The aim here is to find the biaxial strain in the (0001) plane at which KSbN2O8 (R-3) attains a mean nearest-neighbour distance of 1.557 Å, to within 0.001 Å. The mean nearest-neighbour distance is computed with PBE in GPAW 26.7.0. No settings other than -3, -1.5, 0, +1.5 and +3 % were considered in the runs.

Starting at 0 %, the result is 1.553 Å.
The current value is too low, and the physics offers a clear guide here: stretching a crystal usually moves its atoms apart. Following this, the search turns to +3 %, where the value is 1.562 Å.
A straight line through the last two runs reaches the target at about +1.3 %. The nearest available setting is +1.5 %, which gives 1.557 Å.
The value falls within the tolerance, and the search stops here, having used three runs.